The question is which biaxial strain in the (001) plane brings the volume per atom of PbS (rock salt) to 26.64 Å³, within 0.05 Å³. It is answered with PBE in Quantum ESPRESSO. The data set covers -1, -0.5, 0, +0.5 and +1 % and no other settings.

First run: at 0 %, 27.12 Å³.

The current value is too high. The next setting is −1 %, because stretching a crystal usually gives it more volume. The result is 26.65 Å³. This is within the tolerance. The search ends here.